### Finding the share of Cl replaced by Br that gives KLaCl4 (R-3m) the wanted formation energy

Using PBE in GPAW, I vary the share of Cl replaced by Br until the formation energy of KLaCl4 (R-3m) is -2.191 eV/atom to within 0.010 eV/atom. Runs are possible at 0, 25, 50, 75 and 100 % and at no other setting.

The first run, at 100 %, gives -2.021 eV/atom.

My starting point was already at the end of the range, and the result there was too high. That leaves only one direction to go, so the next run was 50 %, which gave -2.157 eV/atom.

Closer, but not there yet. Going further in the same direction, 25 % gives -2.226 eV/atom.

I found no setting that works. Between the adjacent settings 25 % and 50 % the result passes through -2.191 eV/atom, but neither run is within tolerance. The nearer one is 50 % at -2.157 eV/atom. Drawing a straight line between the two results, I would expect the target at roughly 38 %.

All runs from this entry, in the order I carried them out, are in the table below.

```
share replaced (%),formation energy (eV/atom)
100,-2.021
50,-2.157
25,-2.226
```